The aim is to find the biaxial strain in the (100) plane at which BaCa2PbO (P4/mmm) has a maximum zone-centre phonon frequency without LO shift of 273.0 cm⁻¹, to within 2.0 cm⁻¹. Each run uses PBE in Quantum ESPRESSO. Runs can be performed at -0.5, 0, +0.5 and +1 % and at no other settings.

At +0.5 %, the starting point, the result is 270.2 cm⁻¹. The value is below the target, but the direction of change is not yet known. At -0.5 %, a second run gives 285.6 cm⁻¹. Between -0.5 % and +0.5 % the value crosses the target. A run at 0 %, within that interval, gives 278.2 cm⁻¹. The search ends without a match. Settings 0 % and +0.5 % are neighbours, and their results bracket the target of 273.0 cm⁻¹. Neither is within the tolerance. The nearest result is 270.2 cm⁻¹, from +0.5 %. Linear interpolation places the target at about +0.32 %.